The task is to find the share of O replaced by S at which BaO (NiAs type) has a lattice parameter c of 7.7493 Å, allowing a deviation of 0.0500 Å. To do so, we perform calculations with r2SCAN in VASP 6.6.1. It should be kept in mind that runs are possible at 0, 25, 50, 87.5 and 100 % and at no other settings.

We begin at 25 % and obtain 7.0377 Å.

This is too low. Since a single run does not tell us in which direction to go, we make a second run at 50 %, which gives 7.4127 Å.

The last two runs define a straight line, which crosses the target at approximately 72 %. At the nearest available setting, 87.5 %, we obtain 7.6443 Å.

We moved the right way, but not far enough. The next run is therefore at 100 %, further on, and gives 7.7666 Å.

The value agrees with the target of 7.7493 Å within the tolerance, which concludes the search after four runs.

If we interpolate between the results, we find that exactly 7.7493 Å would be obtained at approximately 98.2 %.